### Screening crystals of the CsCl type by density

Calculations in the chgnet package with CHGNet 0.3.0 give the density of one candidate at a time. The search covers 13 crystals of the CsCl type. The target is 5.3 g/cm³, within 0.3 g/cm³. Each candidate comes with a known mean atomic mass:

| candidate | mean atomic mass (u) |
|---|---|
| LaZn | 102 |
| MnAl | 41 |
| HfRu | 140 |
| YZn | 77 |
| LaHg | 170 |
| ScRu | 73 |
| ScPt | 120 |
| AlNi | 43 |
| HfPb | 193 |
| LiPd | 57 |
| RbAu | 141 |
| RuSi | 65 |
| ScZn | 55 |

A rule from earlier results applies to crystals of the CsCl type. Those with a higher mean atomic mass mostly have a higher density. So the mean atomic mass guides the choice.

The first candidate is AlNi. Its density comes out at 5.9 g/cm³. Too high. We move to a lower mean atomic mass and pick MnAl (41 u). The result is 5.3 g/cm³. The result matches 5.3 g/cm³ within the tolerance. The search among the crystals stops here.